The aim is a crystal among 8 crystals of space group P-4m2 whose band gap is 4.171 eV, within 0.050 eV. The band gap is obtained with WC in SIESTA for one candidate after another.

The table lists the mean nearest-neighbour distance of each candidate from earlier calculations.

| candidate | mean nearest-neighbour distance (Å) |
|---|---|
| In4Sb3N | 2.621 |
| In4Sb3As | 2.773 |
| ZrHfO4 | 2.076 |
| CuAgI2 | 2.637 |
| B2SbAs | 2.159 |
| GaCuS2 | 2.280 |
| Li2HfCoP2 | 2.515 |
| In4Sb3P | 2.744 |

Earlier results for crystals of space group P-4m2 show that those with a larger mean nearest-neighbour distance mostly have a smaller band gap. This trend guided the choice of candidates.

First, CuAgI2 is calculated: 1.251 eV.

The result falls short of the target. ZrHfO4, whose mean nearest-neighbour distance is smaller at 2.076 Å, follows and gives 4.143 eV.

This is the crystal sought. The search took two runs.